# Finding a chosen elastic constant C44 among crystals that contain carbon

Using MACE 0.3.16 with MACE-MPA-0, candidates among 10 crystals that contain carbon are calculated one by one until one has an elastic constant C44 of 172 GPa, within 6 GPa. Known formation energy values for the candidates, from earlier calculations:

```
candidate         formation energy (eV/atom)
TiAlWC (P6_3mc)                       -0.478
Hf2TiC2N (I4mm)                       -1.267
TiCr2WC2 (P4mm)                       -0.352
TiTaNbC3 (I4mm)                       -0.729
TiMoSiC (P6_3mc)                      -0.535
TaV2CN2 (P3m1)                        -0.668
Zr2NbSiC4 (P3m1)                      -0.016
TiVC (R3m)                            -0.535
CrMoCN (P3m1)                         -0.208
HfTi6C2N5 (R3m)                       -1.533
```

For crystals that contain carbon, earlier results link a higher formation energy with a lower elastic constant C44 in most cases. Candidates are picked with this in mind. For TiCr2WC2, taken first, the elastic constant C44 is 122 GPa. To bring the value up, TaV2CN2 is chosen (formation energy -0.668 eV/atom, lower). Result: 36 GPa. TaV2CN2 does not fit the trend and moves the value away from the target. The formation energy cannot be the whole story. To bring the value up, HfTi6C2N5 is chosen (formation energy -1.533 eV/atom, lower). Result: 192 GPa. Drawing a straight line through the two latest points gives a formation energy of roughly -1.422 eV/atom. Hf2TiC2N, with -1.267 eV/atom, is nearest and yields 174 GPa. This is the crystal that was looked for, so the search stops here.